I sought the pressure at which the mean nearest-neighbour distance of ZrTiS4 (P-3m1) comes to 2.485 Å with a tolerance of 0.001 Å, running MACE-MPA-0+D3(BJ) calculations in MACE 0.3.16 at several settings. The available data are limited to the settings 0, 0.5, 1, 1.5 and 2 GPa.

A first calculation at 0 GPa yields 2.495 Å. It is known that pressure usually brings the atoms closer together. With the current value too high, this points me towards 1 GPa, where the result is 2.490 Å. A linear estimate from the last two results places the target near 2.00 GPa. I therefore ran at 2 GPa, the closest setting available, which gives 2.485 Å. That is close enough to 2.485 Å, and the search is complete.